At which share of Se replaced by Te does the density of HgSe (zinc blende) reach 7.505 g/cm³, within 0.009 g/cm³? Calculations with PBE in Quantum ESPRESSO answer this question. For this search, the permitted settings are 0, 25, 50, 75 and 100 % and no others.

Starting at 50 %, the calculation yields 7.455 g/cm³.
Since the value is too low and the direction is not yet known, a second run follows at 25 %, giving 7.505 g/cm³.
This lies within the tolerance, and the search ends here.